**Search for the biaxial strain in the (100) plane that gives Zr3Ge3N8 (C2) the wanted volume per atom**

Using VASP 6.6.1 with r2SCAN, a series of runs for Zr3Ge3N8 (C2) was made to locate the biaxial strain in the (100) plane that gives a volume per atom of 12.70 Å³ to within 0.01 Å³. Only the settings -1, -0.5, 0, +0.5 and +1 % were accessible in the calculations.

Starting at 0 %, the calculation yields 12.78 Å³.

Given that stretching a crystal usually gives it more volume, and that the value so far is too high, the next setting is -1 %. It gives 12.70 Å³. With this value inside the tolerance, the search is complete.